At which biaxial strain in the (001) plane does the density of ZrHfN2 (P4/mmm) come to 10.56 g/cm³, within 0.02 g/cm³? This is determined here with PBEsol calculations carried out in VASP 6.6.1. It should be kept in mind that the runs are restricted to the settings -0.8, 0, +0.8 and +1.6 %.

At -0.8 %, the first run gives a value of 10.83 g/cm³. So far the value is too high. Since stretching a crystal usually lowers its density, the next setting should lie on the side that corrects this, and +0.8 % was chosen. It gave 10.56 g/cm³. This is close enough to the target to end the search, which took two runs in total.